For AlAs (wurtzite), which share of Al replaced by Zn gives a lattice parameter c of 6.583 Å, within 0.010 Å? I find out by running GFN1-xTB calculations in tblite 0.8.0. Runs are available at 0, 5.56, 12.5 and 25 % and at no other setting.

I start at 0 % and get 6.495 Å. Too low on the first run, at a setting that cannot be pushed further: so the remaining candidates all lie on one side. The next run uses 5.56 % and gives 6.535 Å. Drawing a straight line through the last two results, I expect the target near 12.2 %. I run the closest available setting, 12.5 %, and get 6.585 Å. This meets the target of 6.583 Å within the tolerance, and the search stops.